**Finding the biaxial strain in the (0001) plane that gave BaZrNi10 (P6/mmm) a set mean nearest-neighbour distance**

Aim of this series: the biaxial strain in the (0001) plane giving BaZrNi10 (P6/mmm) a mean nearest-neighbour distance of 2.4935 Å within 0.0006 Å, found from runs with PBE in Quantum ESPRESSO 7.5. Settings available for the runs: -2, -1, 0, +1 and +2 %. Nothing in between could be run.

The first run, at 0 %, gave 2.4900 Å. So far the result was too low. It is known that stretching a crystal usually moves its atoms apart. On that basis +2 % was chosen next. It gave 2.4971 Å.

The last two results, joined by a straight line, put the target near +1.0 %. The next run was at +1 %, the closest available, and gave 2.4937 Å. This result was close enough to the target of 2.4935 Å, within the tolerance, and the search was finished.